This search finds the biaxial strain in the (0001) plane that gives AlAs (wurtzite) a maximum zone-centre phonon frequency without LO shift of 337 cm⁻¹, within 1 cm⁻¹. Each run is a PBE calculation in VASP 6.6.1. No setting other than 0, +1, +2 and +3 % can be run.

Starting at 0 %, the value is 349 cm⁻¹.
The opening run, at an extreme setting, gave too high a value. That leaves settings on a single side. Next is +2 %, with a result of 341 cm⁻¹.
By a linear estimate the target lies at about +3.0 %. The run at +3 %, the nearest setting, gives 338 cm⁻¹.
This matches the target within the tolerance. The search ends here, after three runs.